Tuning the volume per atom of Ga (Cmce) by biaxial strain in the (001) plane

Goal: a volume per atom of 18.99 Å³ for Ga (Cmce), within 0.05 Å³, set by biaxial strain in the (001) plane. All runs are PBEsol calculations in SIESTA 5.4.2. The answer must come from runs at -4.5, -3, -1.5 and 0 %, since these are the only settings that can be computed.

At −3 %, the result is 18.71 Å³. The current value is too low, and stretching a crystal usually gives it more volume. The search therefore moves to −1.5 %. The result there is 19.02 Å³. With this result inside the tolerance, the search ends. It took two runs. Between the runs, interpolation gives about −1.65 % for exactly 18.99 Å³.